Which of 12 films that contain bismuth has an ionisation energy of 7.43 eV within 0.10 eV? To answer this, the ionisation energy was calculated candidate by candidate using PBEsol in Quantum ESPRESSO. For each candidate, the band gap is available from earlier calculations and is given in the following table.

```json
[
  {"candidate": "Y2ScBiN4(11-20)", "crystal structure": "–", "film": "8 Å, Bi at the surface", "band gap (eV)": 1.3},
  {"candidate": "Bi4PClO4(010)", "crystal structure": "C2/m", "film": "7.7 Å", "band gap (eV)": 1.0},
  {"candidate": "TlBiCl4(010)", "crystal structure": "Cmmm", "film": "20.2 Å", "band gap (eV)": 1.7},
  {"candidate": "SrZrBi2(11-20)", "crystal structure": "R-3m", "film": "4.3 Å", "band gap (eV)": 0.7},
  {"candidate": "Bi2SO2(101)", "crystal structure": "I4/mmm", "film": "10.9 Å", "band gap (eV)": 1.6},
  {"candidate": "Al4Ga2Bi3Sb3(11-20)", "crystal structure": "–", "film": "9 Å, Bi at the surface", "band gap (eV)": 0.5},
  {"candidate": "BiF3(010)", "crystal structure": "Pnma", "film": "7.2 Å", "band gap (eV)": 4.5},
  {"candidate": "TaBiO4(110)", "crystal structure": "I4_1/amd", "film": "10.5 Å", "band gap (eV)": 3.1},
  {"candidate": "Bi3SbTe5Se(010)", "crystal structure": "Cm", "film": "6.5 Å", "band gap (eV)": 0.7},
  {"candidate": "AgBiO2(010)", "crystal structure": "C2/m", "film": "3.5 Å", "band gap (eV)": 2.0},
  {"candidate": "CaMg2Bi2(11-20)", "crystal structure": "P-3m1", "film": "9.5 Å", "band gap (eV)": 0.6},
  {"candidate": "MgTiBi2O6(11-20)", "crystal structure": "R-3", "film": "5.6 Å", "band gap (eV)": 3.1}
]
```

Within films that contain bismuth, earlier results link a larger band gap to a higher ionisation energy in most cases. The candidates were chosen on this basis.

The search starts with Al4Ga2Bi3Sb3(11-20), which gives 4.34 eV. The value lies below the target. TaBiO4(110), whose band gap is larger at 3.1 eV, was calculated next and gives 7.41 eV. This crystal is the one sought, and the search ends after two runs.